Using the unnamed code with r2SCAN, we calculate the formation energy of 15 crystals that contain tungsten one at a time, until one reaches -0.861 eV/atom within 0.080 eV/atom.

The following table gives the mean nearest-neighbour distance for each candidate, as obtained in earlier calculations.

| candidate | mean nearest-neighbour distance (Å) |
|---|---|
| Al5CuWMo (P4/mmm) | 2.661 |
| AgW (CsCl type) | 2.766 |
| TaW6 (Fmmm) | 2.737 |
| TaWSiC (P3m1) | 2.305 |
| Zr4W3MoSi8 (Pm) | 2.475 |
| TiTaW2 (Heusler) | 2.770 |
| IrW3O8 (Immm) | 1.976 |
| ZrWC (P3m1) | 2.194 |
| TaAlW (P-6m2) | 2.685 |
| RuWO4 (Cmmm) | 1.956 |
| TiWSiC (R3m) | 2.242 |
| WMo2Sn6 (C222) | 2.897 |
| TaW3 (Cmmm) | 2.738 |
| TiWN (Pmn2_1) | 2.067 |
| HfW2C3 (P-3m1) | 2.205 |

The choice is guided by what earlier results show for crystals that contain tungsten. Within this group, a larger mean nearest-neighbour distance mostly comes with a higher formation energy. The calculation for IrW3O8 comes first and gives -1.743 eV/atom. We are below the target, and a crystal with a larger mean nearest-neighbour distance comes next: TaWSiC, at 2.305 Å. Its result is -0.153 eV/atom. From a linear estimate based on the last two runs, the target should lie at a mean nearest-neighbour distance near 2.159 Å. The closest candidate left is ZrWC, with 2.194 Å. Its result is -0.417 eV/atom. Since the value is too high, the next candidate should have a smaller mean nearest-neighbour distance. We take TiWN, with 2.067 Å, which gives -0.908 eV/atom. The result lies within the tolerance, which makes this the crystal sought. No further candidates need to be checked.